At which pressure does the lattice parameter a of Y2GaAg (P4/mmm) come to 3.442 Å, within 0.005 Å? Calculations with PBEsol in VASP answer this. The set of permitted settings is 0, 1.5, 3 and 6 GPa. Runs outside this set are not possible.

A first calculation at 1.5 GPa returns 3.466 Å.

Value so far: too high. Known behaviour: pressure usually shortens the lattice parameters. Next setting: 3 GPa, result 3.443 Å. 3.443 Å at 3 GPa is within tolerance. The search is complete.